Sought: a crystal among 10 crystals that contain tellurium with a volume per atom of 35.8 Å³, to within 0.4 Å³. Calculations use vdW-DF3-opt2 in Quantum ESPRESSO, one candidate after another.

Known for all candidates is the mean atomic mass, listed here:

```
candidate           mean atomic mass (u)
GeSb2Te4 (R3m)                    118.08
HgTe (zinc blende)                164.09
SnTeSe (P1)                       108.43
CdTe (wurtzite)                   120.00
CdAg2SiTe4 (I-42m)                108.33
Li2Ga2TeSe3 (C2)                   64.73
InTe (R3m)                        121.21
Pt2TeSe2S (P3m1)                  117.96
Cd3Te2Se (P-3m1)                  111.90
Hf2TeSe2S (P3m1)                  112.43
```

Earlier results for crystals that contain tellurium show that those with a higher mean atomic mass mostly have a larger volume per atom, and this guides the choice. The first candidate is Li2Ga2TeSe3, and its volume per atom comes out as 24.7 Å³. The value falls short, so the next candidate has a higher mean atomic mass: Hf2TeSe2S (112.43 u), giving 25.2 Å³. Since the value is too low, HgTe follows, with its higher mean atomic mass of 164.09 u. The result is 35.9 Å³. This crystal meets the target within the tolerance, which ends the search.